Which strain along [001] under uniaxial stress gives the target volume per atom in Sr4Te3S (Pm-3m)

At which strain along [001] under uniaxial stress does the volume per atom of Sr4Te3S (Pm-3m) reach 35.717 Å³, to within 0.040 Å³? Calculations with PET-OMat-S in UPET 0.3.1 answer this. The choice is restricted to -1, 0, +1 and +2 %.

Starting at -1 %, the value comes out at 35.451 Å³. +1 % is tried next because the value so far is too low and stretching a crystal usually gives it more volume. The result is 35.979 Å³.

The last two runs, joined by a straight line, point to about 0.0 %. The run is made at 0 %, the nearest setting, and gives 35.717 Å³. That is within the tolerance, so the search ends here.